# Searching crystals of space group P2/m for a wanted Young's modulus

Out of 9 crystals of space group P2/m, we want the one with a Young's modulus of 216.8 GPa, within 7.0 GPa. Calculations use PET-MAD-S 1.6 in UPET and treat one candidate at a time.

Before starting, it helps to collect what earlier calculations tell us about the volume per atom of each candidate:

```
candidate,volume per atom (Å³)
Ti8Si5Ge3,15.0
ScNbMo2,17.4
KSc2AgS4,21.4
Al3SbAs2,20.1
KSc2AgSe4,24.2
Ti2NbMoC4,10.5
Sn4Te2SeS,29.2
KSc2AgTe4,29.8
YGa2InN4,11.4
```

Among crystals of space group P2/m, a larger volume per atom has so far mostly gone with a lower Young's modulus. This guides the choice of the next candidate.

Starting with Ti8Si5Ge3, we find a Young's modulus of 97.7 GPa.

The result is below target, so Ti2NbMoC4, with a smaller volume per atom of 10.5 Å³, is next. It gives 384.1 GPa.

The linear estimate through the last two points is a volume per atom of about 13.1 Å³. We calculate YGa2InN4, whose volume per atom of 11.4 Å³ is closest, and get 216.9 GPa.

That makes it the crystal we set out to find.